**Searching crystals of space group Fm-3m for a crystal with a wanted Debye temperature**

This search covers 9 crystals of space group Fm-3m and targets a Debye temperature of 519 K within 9 K. The Debye temperature is calculated for each candidate in turn, with MACE-MPA-0 in MACE 0.3.16.

We list the known mean atomic mass for each candidate here.

```
candidate  mean atomic mass (u)
Ba2ZrSnO6                  58.1
Ca6AuSiN2                  49.4
K2TaAsO6                   43.0
K2ZrRuO6                   36.6
Sr2HfPbO6                  65.7
K2TaSbO6                   47.7
K2TaBiO6                   56.4
BaCaSn2O6                  51.1
HfNbPb2O6                  78.2
```

For crystals of space group Fm-3m, earlier results suggest that the Debye temperature is mostly lower where the mean atomic mass is higher, and the search follows this trend.

The first result, for Sr2HfPbO6, is 430 K.

Since the value falls short, we try K2TaBiO6, whose mean atomic mass is lower at 56.4 u. It gives 492 K.

A linear estimate from the last two points suggests a mean atomic mass near 52.3 u. Of those left, BaCaSn2O6, at 51.1 u, comes closest and yields 515 K.

With this result the crystal meets the target of 519 K, and we stop after three runs.